We searched for the biaxial strain in the (0001) plane that brought the effective hole mass of SiC (P6_3mc) to 0.525 mₑ, within 0.004 mₑ, using PBE calculations in VASP. The available settings were -3, -1.5, 0, +1.5 and +3 %, and no runs were made at other values.

The first run, at 0 %, gave 0.615 mₑ. Because the value was too high and one run could not tell the direction, the next run was placed at -1.5 %. It gave 0.726 mₑ.

A linear estimate from the last two runs put the target at about +1.2 %, so we ran at +1.5 %, the closest setting available. It gave 0.534 mₑ. The last step went the right way but not far enough, so the next run was made further on, at +3 %. It gave 0.524 mₑ. This was close enough to the target, and we stopped the search at that point.